## Adjusting pressure to reach a set Fermi velocity for TaP (NiAs type)

Objective: a Fermi velocity of 3.827 ×10⁵ m/s ± 0.010 ×10⁵ m/s for TaP (NiAs type), reached by adjusting the pressure. Method: PBE, run in VASP 6.6.1. The available settings are limited to 0, 2.5, 5 and 7.5 GPa, and no runs are possible in between.

The first run, at 0 GPa, gives 3.739 ×10⁵ m/s. With 5 GPa, the next run gives 3.869 ×10⁵ m/s. This follows from the first run, which used the outermost setting and returned a value that was too low, so only one side of the range was left to search. Fitting a straight line to the last two results puts the target near 3.4 GPa. A run at 2.5 GPa, the nearest available setting, yields 3.804 ×10⁵ m/s. The target of 3.827 ×10⁵ m/s lies between the results for 2.5 GPa and 5 GPa, which are neighbouring settings, but neither result falls within tolerance. The closest is 2.5 GPa, at 3.804 ×10⁵ m/s. Linear interpolation between the two reaches the target at about 3.4 GPa. The search ends without a matching setting.

For reference, the following table gives every run made so far, in chronological order.

| pressure (GPa) | mean Fermi velocity (×10⁵ m/s) |
|---|---|
| 0 | 3.739 |
| 5 | 3.869 |
| 2.5 | 3.804 |